Among 12 crystals of space group Fd-3m, which one reaches a formation energy of -1.59 eV/atom within 0.08 eV/atom? PBE calculations in GPAW 26.7.0 test one candidate at a time. Each candidate's mean nearest-neighbour distance, as found in earlier calculations, appears in the table below.

```
candidate  mean nearest-neighbour distance (Å)
CsSbP2                                  3.0592
KRe2S6                                  2.5015
CsCr2O6                                 1.9792
MgAl                                    3.0193
CsW2N6                                  2.1454
CsW2Se6                                 2.6839
Hf3N4                                   2.1246
In3Te4                                  2.9326
Y2Hf2O7                                 2.1357
InTl                                    3.4445
Sn3N4                                   2.1402
KFe2S6                                  2.3809
```

For crystals of space group Fd-3m, earlier results link a larger mean nearest-neighbour distance to a higher formation energy in most cases. The choice of the next candidate follows this trend.

1. For the first candidate, CsW2N6, the formation energy comes out as 0.55 eV/atom.
2. Too high, so the search moves to a smaller mean nearest-neighbour distance. The choice is CsCr2O6, with 1.9792 Å, which gives -1.61 eV/atom.

This is the crystal that was looked for, and the search stops here.